### Finding a crystal with a specified maximum zone-centre phonon frequency without LO shift among crystals that contain tin

We screen 11 crystals that contain tin for a maximum zone-centre phonon frequency without LO shift of 962.5 cm⁻¹, with a tolerance of 30.0 cm⁻¹. Each calculation uses PET-OMat-S in UPET 0.3.1 and treats a single candidate.

The following table lists the mean nearest-neighbour distance of every candidate from earlier calculations.

```json
[
  {"candidate": "SiGeSnN4", "structure": "Pm", "mean nearest-neighbour distance (Å)": 1.817},
  {"candidate": "Ni3CuAu2Sn6", "structure": "P-3m1", "mean nearest-neighbour distance (Å)": 2.614},
  {"candidate": "Ag2SnTe3", "structure": "Cmc2_1", "mean nearest-neighbour distance (Å)": 2.798},
  {"candidate": "Si4Ge2SnC3", "structure": "I-4m2", "mean nearest-neighbour distance (Å)": 2.084},
  {"candidate": "NiAuSn8", "structure": "C222", "mean nearest-neighbour distance (Å)": 2.763},
  {"candidate": "Mn3Fe3Sn2N2", "structure": "P-4m2", "mean nearest-neighbour distance (Å)": 2.124},
  {"candidate": "Si3Ge2SnN8", "structure": "C2", "mean nearest-neighbour distance (Å)": 1.781},
  {"candidate": "Cd2Ni3Sn2", "structure": "C2/m", "mean nearest-neighbour distance (Å)": 2.577},
  {"candidate": "Si2GeSnC2", "structure": "Imm2", "mean nearest-neighbour distance (Å)": 2.075},
  {"candidate": "Sn2PbTe2Se", "structure": "P3m1", "mean nearest-neighbour distance (Å)": 3.094},
  {"candidate": "Sn3P2N2", "structure": "P2_1/m", "mean nearest-neighbour distance (Å)": 2.206}
]
```

Previous results on crystals that contain tin indicate that the maximum zone-centre phonon frequency without LO shift is mostly lower where the mean nearest-neighbour distance is larger. The search relies on this trend.

We start with Sn3P2N2, which gives 718.8 cm⁻¹. The value lies below the target, so we move to a smaller mean nearest-neighbour distance. SiGeSnN4 has 1.817 Å and gives 969.5 cm⁻¹. It matches 962.5 cm⁻¹ within the tolerance. The search ends after two runs.